Which strain along [0001] under uniaxial stress gives MgSnAs2 (R3m) the wanted volume per atom

The aim is to find the strain along [0001] under uniaxial stress at which MgSnAs2 (R3m) has a volume per atom of 28.43 Å³, to within 0.05 Å³. Calculations use PBE in VASP. Calculations can be done at -3, -1.5, 0, +1.5 and +3 % only, which sets the resolution of the answer.

We start at 0 % and obtain 28.66 Å³.

Setting −3 % is tried next and gives 28.15 Å³. The choice follows from the last result being too high, since stretching a crystal usually gives it more volume.

The straight line through the last two results meets the target at roughly −1.4 %. Running at the nearest setting, −1.5 %, gives 28.40 Å³.

That meets the target of 28.43 Å³ within the tolerance. The search ends after three runs.